**Finding the biaxial strain in the (001) plane that sets the volume per atom of CuCl2 (C2/m)**

The target is a volume per atom of 21.183 Å³ for CuCl2 (C2/m), with a tolerance of 0.030 Å³. The biaxial strain in the (001) plane is varied, and each setting is calculated with PBE+D3(BJ) in Quantum ESPRESSO 7.5. Only the values -2.25, -1.5, -0.75 and 0 % can be sampled in the calculations.

At 0 %, the first run gives 21.354 Å³.
The last value was too high. It is known that stretching a crystal usually gives it more volume. This points to -0.75 % as the next setting. The run gave 21.185 Å³.
This meets the target of 21.183 Å³ within the tolerance. The search ends.